The task is to find which of 9 crystals of space group I4/mmm that contain germanium comes to an elastic constant C33 of 302.4 GPa, allowing 3.0 GPa. The candidates are calculated with SevenNet-0 in SevenNet, one at a time.

For each candidate, the formation energy has been calculated before, and the values are given in the table below.

```
candidate  formation energy (eV/atom)
ScNi2Ge2                      −0.6156
CoNi2Ge6                      −0.2124
ThOs2Ge2                      −0.4667
ThPd2Ge2                      −0.8223
ThRu2Ge2                      −0.7209
Ge3Te2Se                      −0.1334
MnNi4Ge3                      −0.1174
ThGeTe                        −1.0253
WGe2                          −0.0184
```

For crystals of space group I4/mmm that contain germanium, previous calculations suggest that a higher formation energy usually goes together with a higher elastic constant C33. The search made use of this trend.

The search starts with ThRu2Ge2, which gives 199.4 GPa.

The value is too low. The next choice is therefore MnNi4Ge3, which has a higher formation energy of −0.1174 eV/atom, and its result is 210.5 GPa.

The result lies below the target, so WGe2 is tried next, as its formation energy is higher (−0.0184 eV/atom). It gives 303.3 GPa.

The result is within the tolerance, which means this crystal is the answer, found after three runs.